Searching crystals of space group Imm2 that contain germanium for a wanted lattice parameter a

Here it is shown how one of 9 crystals of space group Imm2 that contain germanium can be found with a lattice parameter a within 0.03 Å of 4.55 Å. Each calculation is made with HSE06 in the unnamed code and covers a single candidate. For all candidates, the mean atomic mass is known in advance. It is given in the table below.

```
candidate       mean atomic mass (u)
Cu2GeSe3                       72.77
SiGe5                          65.21
W4Si3Ge5                       98.56
Ge5C                           62.53
Zr3Mn3Ir3Si2Ge                 95.33
W4SiGe7                       105.99
Ag2GeTeS2                      80.02
Zr3Mn3Ir3SiGe2                 99.04
Ge5Sn                          80.31
```

From earlier results it is known that, for crystals of space group Imm2 that contain germanium, the lattice parameter a is mostly larger when the mean atomic mass is higher. This rule, which is limited to crystals of space group Imm2 that contain germanium, is followed here. A value of 4.12 Å is obtained for Ge5Sn, the first candidate. This result is too low, so a crystal with a higher mean atomic mass is chosen next: W4Si3Ge5, whose mean atomic mass is 98.56 u. It gives 4.63 Å. The next candidate is chosen with a straight line through the last two results, which meets the target at a mean atomic mass of about 95.70 u. This is closest to Zr3Mn3Ir3Si2Ge (95.33 u), which gives 4.34 Å. Here a search is seen to end without a result. The guiding rule and the values obtained so far suggest that the wanted mean atomic mass lies between 95.33 u and 98.56 u. However, no remaining candidate has a mean atomic mass in this window, so no further run is made. The closest value, 4.63 Å, belongs to W4Si3Ge5.